The aim of this part of the work was to locate the biaxial strain in the (100) plane for which the volume per atom of KLaNb2O6 (P4/mmm) equals 13.510 Å³ within a tolerance of 0.020 Å³. The calculations were carried out with PBE in VASP. Since runs are possible only at -1, -0.5, 0, +0.5 and +1 %, the answer is restricted to these values.

The first calculation, at -0.5 %, gives 13.231 Å³. It is known that stretching a crystal usually gives it more volume. As the current result was too low, this pointed to 0 % as the next setting, and the run there gave 13.324 Å³.

The straight line defined by the last two results crosses the target at approximately +1.00 %, so the next run was made at +1 %, the nearest available setting. It yields 13.510 Å³. This value lies within the tolerance, so the search was complete after three runs.